I wanted to find the biaxial strain in the (11-20) plane at which the mean nearest-neighbour distance of K3Li3AsP (R3m) reaches 2.77 Å, within 0.01 Å, using PBE calculations in VASP. I can only run calculations at the following settings: -1.5, -0.75, 0, +0.75 and +1.5 %.

I began with a run at 0 %, which gave 2.80 Å. So far the result is too high. It is known that stretching a crystal usually moves its atoms apart. On that basis I continued with -1.5 %, which gave 2.77 Å. The result lies within the tolerance of the target, so no further runs are needed.